Finding the pressure that gives ZrTi2VSi4 (Pmm2) a chosen volume per atom

We look for the pressure that brings the volume per atom of ZrTi2VSi4 (Pmm2) to 14.470 Å³, with a tolerance of 0.090 Å³, using r2SCAN calculations in the unnamed plane-wave code. Calculations are possible at 0, 4, 8 and 16 GPa, but not at any setting in between.

A first run at 0 GPa yields 15.379 Å³.

The current value is too high, and pressure lowers the volume per atom. This points towards 8 GPa, where the result is 14.521 Å³.

As this falls within the tolerance, we stop the search, having made two runs in total.